Which shear strain between [0001] and [1-100] gives Ce2YScO6 (P3m1) a mean nearest-neighbour distance of 2.2249 Å? A deviation of up to 0.0007 Å is accepted. The mean nearest-neighbour distance is calculated with PBEsol in VASP. Runs are possible only at 0, +1.5, +3 and +4.5 %.

We start at +4.5 % and get 2.2196 Å. The result is too low, and the first run sat at the edge of the range. So only one direction is left. Running +3 % gives 2.2230 Å. A straight line through the last two results points to +2.2 %. The nearest setting we can use is +1.5 %. It gives 2.2266 Å. No available setting works. The results for +1.5 % and +3 % straddle the target of 2.2249 Å, yet neither is within the tolerance. We report +1.5 %, which gives 2.2266 Å. A linear estimate places the target at about +2.2 %.

The table lists all runs in the order they were made.

<table>
<tr><th>strain (%)</th><th>mean nearest-neighbour distance (Å)</th></tr>
<tr><td>4.5</td><td>2.2196</td></tr>
<tr><td>3</td><td>2.2230</td></tr>
<tr><td>1.5</td><td>2.2266</td></tr>
</table>